I looked for one of 9 crystals of space group I4/mcm that contain tellurium with a band gap of 0.345 eV within 0.040 eV, calculating the candidates one by one with PBEsol in VASP. The table below gives the volume per atom for each candidate, taken from earlier calculations.

```
candidate	volume per atom (Å³)
LiInTe2	28.050
ZnSnTe2	26.072
RbInTe2	35.344
ZnCdTe2	24.709
InTe	30.617
KAlTe2	31.204
KInTe2	33.326
BaTe2	37.221
NaInTe2	30.075
```

For crystals of space group I4/mcm that contain tellurium, previous results suggest that where the volume per atom is larger, the band gap is mostly larger too. I let that guide the search. The first candidate was NaInTe2, with a band gap of 0.531 eV. Being above the target, this pointed towards a smaller volume per atom, so I took LiInTe2 next, with a volume per atom of 28.050 Å³, and got 0.352 eV. This crystal fits the target, so no further candidates needed checking.